The aim is to identify the thickness of a film with (010) faces for which the mean nearest-neighbour distance of Ta3CN2 (Amm2) equals 2.070 Å to within 0.003 Å. This is addressed by calculations with SevenNet at the SevenNet-l3i5 level. Runs are possible at 4.6, 9.1, 13.7 and 18.3 Å only, and no other settings were considered.

The initial run is performed at 4.6 Å and gives 2.024 Å.

A value that was too low was obtained at the extreme setting used first, so that only one side of the range was left to be searched. The calculation with 13.7 Å gave 2.072 Å.

This result meets the target within the tolerance. The search was accordingly concluded, two runs having been made in all.